Matching a wanted formation energy within crystals that contain aluminium

Which of 11 crystals that contain aluminium has a formation energy of -0.309 eV/atom, within 0.040 eV/atom? We calculate the formation energy one candidate at a time with MACE-MPA-0 in MACE. Earlier calculations provide the volume per atom for every candidate, as summarised below.

```
candidate     structure  volume per atom (Å³)
Al2In2SbAs2P         P1                26.924
AlGa5N6              R3                11.520
Al5P3N2             R3m                16.428
ScAl3Ga2B2N8         Cm                 9.944
AlRh          CsCl type                13.513
V2Zn5Al            C222                14.501
Al5Hg              P2/m                17.825
AlGa2InSe6           Cm                24.591
Hf3V2Al3       P6_3/mcm                17.416
Zn4Al7Ga            R3m                17.759
TiAlNiRh           P4mm                13.517
```

Among crystals that contain aluminium, a larger volume per atom has mostly gone with a higher formation energy in earlier results, which helped direct the search. We begin with AlGa2InSe6, which gives -0.574 eV/atom. With the result too low, the search moves to Al2In2SbAs2P, whose volume per atom of 26.924 Å³ is larger, and obtains -0.295 eV/atom. The search ends with Al2In2SbAs2P, whose result of -0.295 eV/atom meets the target of -0.309 eV/atom, after two runs.